Search over shear strain between [001] and [110] for a target maximum zone-centre phonon frequency without LO shift in CaTl (CsCl type)

We have been determining, by calculation with PBE in VASP, which shear strain between [001] and [110] gives CaTl (CsCl type) a maximum zone-centre phonon frequency without LO shift of 133.2 cm⁻¹ to within 0.5 cm⁻¹. Only the settings 0, +1.12, +2.25 and +3.38 % were available for runs, and no values between them have been computed.

A first run at 0 % yielded 123.4 cm⁻¹. After the first run, made at an extreme of the range, came out too low, the direction of the search was fixed, and the following run at +2.25 % produced 129.7 cm⁻¹. Drawing a straight line through the two most recent results puts the target near +3.5 %. We therefore chose +3.38 %, which is as close as the settings allow, and found 133.1 cm⁻¹. Since this is within the tolerance, the search was complete.